The product of resistivity and mean free path of MoSi2 (I4/mmm) was calculated with GPAW 26.7.0 at the PBEsol level for several values of the pressure, until a value of 50.2 ×10⁻¹⁶ Ω m² was reached within 0.2 ×10⁻¹⁶ Ω m². The search is limited to the values 0, 3, 6 and 12 GPa, at which calculations can be performed.

The search was started at 0 GPa, where 51.5 ×10⁻¹⁶ Ω m² was found.
The first run sat at the edge of the available settings and exceeded the target. The search therefore moved inward to 3 GPa, where the result was 50.2 ×10⁻¹⁶ Ω m².
Agreement within the tolerance was thereby reached after two runs, and the search was ended.